## Search for the share of Bi replaced by Sb that gives CdSnBi2 (I-42d) a target formation energy

At which share of Bi replaced by Sb does CdSnBi2 (I-42d) have a formation energy of 0.0305 eV/atom? A deviation of up to 0.0070 eV/atom is accepted. The search uses r2SCAN calculations run in VASP. Only the settings 0, 25, 50, 75 and 100 % are available for runs.

The first setting is 75 %. It yields −0.0537 eV/atom. This is below the target. A second point is needed to see the trend. It is taken at 50 % and gives −0.0204 eV/atom. Moving on in the same direction, the next run is at 0 %. The result is 0.0465 eV/atom. The target is bracketed by 0 % and 50 %. A run at 25 % follows. It gives 0.0126 eV/atom. The search ends without a match. The target, 0.0305 eV/atom, falls between the results for 0 % and 25 %. These two settings are adjacent. Neither lies within the tolerance. The best result is 0.0465 eV/atom, obtained with 0 %. Interpolating linearly gives about 12 %.